Calculations with PBEsol, performed in VASP, are used to find the pressure at which CdGeO3 (R-3c) has a lattice parameter c of 12.598 Å, allowing a deviation of 0.040 Å. Calculations are available only at the settings 0, 5, 10 and 20 GPa.

Starting at 0 GPa, the calculation produces 12.932 Å. At this stage the value was too high. It is known that pressure usually shortens the lattice parameters. The search therefore turned to 10 GPa, and the result was 12.687 Å. A further step in the same direction is needed, as the target was not yet reached. At 20 GPa, the result is 12.489 Å. No setting satisfies the tolerance in this case. The results for 10 GPa and 20 GPa, which are neighbours among the available settings, bracket the target of 12.598 Å without either coming close enough. The best of them is 10 GPa, with 12.687 Å. On a straight line between the two results, the target corresponds to about 14.5 GPa.

For reference, the runs described above are given below in the order in which they were made.

```
pressure (GPa)   c (Å)
0               12.932
10              12.687
20              12.489
```